Question: which of 14 crystals of space group P4/mmm that contain silicon has a bulk modulus of 190.62 GPa, within 8.00 GPa? Bulk modulus was calculated one candidate at a time with PET-OMAD-S in UPET.

Each candidate already has a calculated mean nearest-neighbour distance from earlier work. These are the values:

```
candidate  mean nearest-neighbour distance (Å)
ZrMoSiGe                                 2.667
InAg6Si                                  2.837
VWSi2Ge2                                 2.560
HfWSi2                                   2.656
CoRuSi2                                  2.432
NbWSi4                                   2.623
SrMg4Si3                                 2.721
Nb2SiC                                   2.393
VWSi4                                    2.538
Co2IrSi3                                 2.421
TaPtSi2                                  2.661
Y6SiPbC2                                 2.595
Mg4SiGe                                  2.742
LaMg4Si3                                 2.693
```

Among crystals of space group P4/mmm that contain silicon, a larger mean nearest-neighbour distance has mostly gone with a lower bulk modulus in earlier results, so the search uses that.

I started with Mg4SiGe. Result: 50.80 GPa.

Too low. Moving to a smaller mean nearest-neighbour distance, I ran CoRuSi2 (mean nearest-neighbour distance 2.432 Å) and got 240.71 GPa.

A linear estimate through the last two runs gives about 2.514 Å in mean nearest-neighbour distance. The closest candidate not yet run is VWSi4, at 2.538 Å. It gives 194.31 GPa.

That is close enough to 190.62 GPa to be within the tolerance, so this crystal is the one sought.